## Which of the crystals with the zinc-blende structure has the wanted lattice parameter a?

Here it is shown how one of 10 crystals with the zinc-blende structure can be found with a lattice parameter a within 0.060 Å of 5.522 Å. Each calculation is made with AM05 in ABINIT 10.8.3 and covers a single candidate.

The mean atomic mass of each candidate is already known and is listed in the following table.

```
candidate  mean atomic mass (u)
InAs                      94.87
AlAs                      50.95
GaAs                      72.32
BP                        20.89
SnC                       65.36
MgTe                      75.95
HfC                       95.25
BN                        12.41
SiGe                      50.36
ZnS                       48.72
```

The choice of candidates can be guided by earlier results for crystals with the zinc-blende structure. In those, the lattice parameter a was mostly larger when the mean atomic mass was higher. The first candidate is InAs, for which a lattice parameter a of 6.103 Å is obtained. This result is too high, so a crystal with a lower mean atomic mass is chosen next: MgTe, whose mean atomic mass is 75.95 u. It gives 6.469 Å. The result for MgTe has moved away from the target, against the rule of thumb. So mean atomic mass is not all that counts, and the search is continued. A lower mean atomic mass should bring the value down, so ZnS is chosen, with 48.72 u. Its result is 5.364 Å. A straight line through the last two results puts the target at a mean atomic mass of about 52.61 u. Of the remaining candidates, AlAs comes nearest, with 50.95 u, and gives 5.685 Å. A lower mean atomic mass should bring the value down, so SiGe is chosen, with 50.36 u. Its result is 5.543 Å. Since the result is close enough to the target, 5.522 Å, this crystal is taken as the answer.